# Share of Sr replaced by Ca as a control on the lattice parameter a of SrO (rock salt)

Which share of Sr replaced by Ca gives SrO (rock salt) a lattice parameter a of 4.840 Å, within 0.020 Å? We answer this with WC calculations in SIESTA. The answer has to come from a fixed set of settings, because runs are possible only at 0, 25, 50, 75 and 100 %.

The first run, at 25 %, gives 5.056 Å. That is too high, and one run does not show which way to go, so we try 75 %. It gives 4.881 Å. The last step goes the right way but not far enough, so we move on to 100 %. It gives 4.776 Å. The search ends without a match. Between the neighbouring settings 75 % and 100 % the result crosses 4.840 Å, yet both miss the tolerance. 75 % gives the nearest value, 4.881 Å, and the crossing lies at about 85 % by linear interpolation.